The question is which of 12 crystals of three elements has a net spin moment per atom outside the frozen 4f shells of 0.98 μB, within 0.10 μB. The net spin moment per atom outside the frozen 4f shells is calculated for one candidate at a time with PBE+U in VASP. The following table gives, for each candidate, the volume per atom taken from earlier calculations.

```
candidate,structure,volume per atom (Å³)
NdEuSi9,Pmmn,19.46
TmV2F11,I4/mcm,13.45
PrGdIn,Pnma,31.07
PrCrO3,Pnma,12.14
Nd8GdIr6,R-3,25.81
TbMnO3,Pnma,11.80
TmFeO3,Cc,12.43
Gd2DyPt,Pnma,28.49
Eu4DyCd24,I-43m,25.06
Pr2EuS4,I-42d,23.62
PrGdS3,Cmcm,24.76
GdHoOs,Pnma,24.43
```

In earlier results for crystals of three elements, the net spin moments per atom outside the frozen 4f shells and volumes per atom mostly rise together: a larger volume per atom goes with a larger net spin moment per atom outside the frozen 4f shells. The search draws on this.

1. The first crystal taken up is TmFeO3, and its net spin moment per atom outside the frozen 4f shells is found to be 0.00 μB.
2. To bring the result up, a candidate with a larger volume per atom is needed. The next calculation is for NdEuSi9, with a volume per atom of 19.46 Å³, and gives 0.00 μB.
3. This is below the target, so a crystal with a larger volume per atom is taken next. The choice is Eu4DyCd24, whose volume per atom is 25.06 Å³, and it gives 1.04 μB.

With this result inside the tolerance, the search identifies this crystal as the one sought.